**Solution: the biaxial strain in the (100) plane needed for a given minimum direct gap of ZrGePb2O6 (Amm2)**

We look for the biaxial strain in the (100) plane that brings the minimum direct gap of ZrGePb2O6 (Amm2) to 3.58 eV, allowing a deviation of 0.02 eV. Each run uses HSE06 in the unnamed code. The crystal structures were relaxed beforehand with PBEsol. The available settings are -3.6, -2.4, -1.2 and 0 %, and no other values can be run.

The first run, at 0 %, gives 3.63 eV. Next comes -2.4 %, which gives 3.42 eV. It is chosen because the first run, made at the extreme setting, gave a value that was too high, so only settings on the opposite side are left to try. With the target somewhere between the results at -2.4 % and 0 %, the next setting is -1.2 %, lying between them. This gives 3.59 eV. No more runs are needed, since this result is within the tolerance of the target.

For reference, all runs from this solution are collected here in the order they were carried out.

```
strain (%)  minimum direct gap (eV)
0                              3.63
-2.4                           3.42
-1.2                           3.59
```